Finding the biaxial strain in the (0001) plane at which VBiC2 (P6_3mc) reaches a target strain normal to the plane

The aim is to find the biaxial strain in the (0001) plane at which VBiC2 (P6_3mc) has a strain normal to the plane of 1.0 %, to within 0.2 %. The runs use PBE+D3(BJ) in VASP 6.6.1. The available settings are -2.4, -1.2, +1.2 and +2.4 %, and no others.

The search begins at +2.4 %, with a result of -3.0 %. The value so far is too low. Since a crystal that is stretched in a plane usually gets thinner across it, the next setting to try is +1.2 %. It gives -1.2 %. Going by a straight line through the last two results, the target should be near -0.3 %. At -1.2 %, the nearest setting, we get 0.9 %. This meets the target, and we stop.

Here are the runs from this text, listed in order.

```
strain (%)  normal strain (%)
2.4                      -3.0
1.2                      -1.2
-1.2                      0.9
```